At which pressure does the lattice parameter a of TlBiSe2 (R-3m) come to 4.2714 Å, within 0.0100 Å? We answer this with MACE-MPA-0 calculations in MACE. Only the following settings can be computed: 0, 1.5, 3 and 6 GPa.

The search begins at 0 GPa. This gives 4.3022 Å. The value so far is too high. We know that pressure usually shortens the lattice parameters. The next setting is therefore 3 GPa. It gives 4.2117 Å. The linear estimate from the last two runs is about 1.0 GPa. We run the nearest setting, 1.5 GPa. The result is 4.2518 Å. Setting 0 GPa and setting 1.5 GPa sit next to each other. Their results enclose 4.2714 Å. Neither is within the tolerance. We report 1.5 GPa, which gives 4.2518 Å. The target would be reached at about 0.9 GPa by linear interpolation.